On finding a specified density of states near the Fermi level among crystals of space group Fm-3m

The question is which of 8 crystals of space group Fm-3m has a density of states near the Fermi level of 0.281 states/eV per atom, within 0.007 states/eV per atom. The density of states near the Fermi level is calculated for one candidate at a time with SCAN in GPAW 26.7.0. Values of the mean nearest-neighbour distance are available for every candidate from prior calculations. They are given in the table.

| candidate | mean nearest-neighbour distance (Å) |
|---|---|
| NaLi3 | 3.1954 |
| Li3Cd | 2.8615 |
| Li3In | 2.8662 |
| Li3Zn | 2.7634 |
| LaMg3 | 3.2452 |
| Cu3Sb | 2.6612 |
| Li3Pb | 2.8789 |
| Ba3Sb | 3.7810 |

Among crystals of space group Fm-3m, a larger mean nearest-neighbour distance has mostly gone with a higher density of states near the Fermi level in earlier results, and the choice is made accordingly.

The first calculation, for Li3Zn, yields a density of states near the Fermi level of 0.438 states/eV per atom. Since the value is too high, the search moves to a smaller mean nearest-neighbour distance and takes Cu3Sb (2.6612 Å), which yields 0.281 states/eV per atom. Since this crystal matches the target of 0.281 states/eV per atom, the search concludes with it.